Among 9 crystals of space group P3m1, we look for one whose elastic constant C33 equals 45 GPa to within 3 GPa. The elastic constant C33 is calculated with PBE+D3(BJ) in CP2K, one candidate after another. Earlier calculations provide the volume per atom for each of the candidates, and we collect these values in the table that follows.

```
candidate   volume per atom (Å³)
AlInSbP                     27.4
ZnCd2SeS2                   24.5
Ge3Pb                       27.6
Al2GaSb2As                  27.2
InAlSb2                     32.2
LaInTe3                     37.5
AlInBi2                     35.2
ZnSiN2                      10.5
Cd2AsCl                     29.3
```

Among crystals of space group P3m1, a larger volume per atom has mostly gone together with a lower elastic constant C33 in earlier results. We use this trend to decide which candidate to try next. Our first choice is AlInSbP, for which we obtain 123 GPa. Since the result is too high, AlInBi2 comes next. Its volume per atom of 35.2 Å³ is larger. The calculation gives 78 GPa. This is too high, so a crystal with a larger volume per atom is chosen next: LaInTe3, with a volume per atom of 37.5 Å³. It gives 46 GPa. This crystal thus meets the target of 45 GPa within the tolerance, and the search is complete after three runs.